Finding the biaxial strain in the (100) plane that gives GeS (Pnma) the wanted volume per atom

We look for the biaxial strain in the (100) plane that gives GeS (Pnma) a volume per atom of 21.456 Å³, within 0.050 Å³, using rev-vdW-DF2 calculations in VASP. For this exercise, the available settings are limited to 0, +1, +2 and +3 %.

At 0 %, the first run gives 20.814 Å³. So far the result is too low, and it is known that stretching a crystal usually gives it more volume. The search therefore continues with +2 % and obtains 21.462 Å³.

The target of 21.456 Å³ is now met within the tolerance, and the search is complete. If one interpolates between the runs, 21.456 Å³ itself falls at about +1.98 %.